The share of Ti replaced by Zr is sought at which the bulk modulus of TiN (rock salt) reaches 302 GPa, within 2 GPa. This is answered by calculations with PBEsol in Quantum ESPRESSO. No settings other than 0, 25, 50, 75 and 100 % can be used for the runs.

The first run is made at 50 %. It gives 277 GPa.

This is too low. From one run, the direction is not known. So a second run is made at 100 %. It gives 270 GPa.

The last change moved away from the target. So 25 % is tried instead. The result is 286 GPa.

The last change helped, but not enough. So the search goes further, to 0 %. There, 302 GPa is found.

The result is close enough to 302 GPa, and the search is complete.